To find the strain along [1-100] under uniaxial stress at which the transverse strain of YScAlN3 (P3m1) comes to 0.662 %, give or take 0.060 %, I did a series of LDA runs in VASP. The only settings available for runs are -2.4, -1.2, +1.2 and +2.4 %.

Starting at +2.4 %, I get −0.577 %.

The result so far is too low. Since a crystal that is stretched in one direction usually shrinks across it, I moved to +1.2 %, which gives −0.296 %.

Drawing a straight line through the last two results puts the target near −2.9 %. So next is −2.4 %, giving 0.638 %.

The target of 0.662 % is met within the tolerance, and the search stops.